# Si (diamond) and strain along [001] under uniaxial stress: a step-by-step search for a wanted transverse strain

This search asks which strain along [001] under uniaxial stress gives Si (diamond) a transverse strain of 0.57 %, with a tolerance of 0.09 %. The answer comes from a series of calculations with PBE in CP2K. Only -3, -1.5, +1.5 and +3 % are available as settings for the runs, and any answer must be chosen from among them.

A first run at -3 % gives us 0.85 %. Because the current value is too high, we need to push it the other way. Here a basic physical fact helps: a crystal that is stretched in one direction usually shrinks across it. Following it, we choose +1.5 % and obtain -0.39 %. If we draw a straight line through the two most recent results, it meets the target near -2.0 %. We therefore run at -1.5 %, the closest available setting, and get 0.41 %. No setting hits the target 0.57 % within the tolerance. It lies between the results for -3 % and -1.5 %, two neighbouring settings, and -1.5 % is the nearer of them, with 0.41 %. A straight line between those two results would meet the target at about -2.0 %.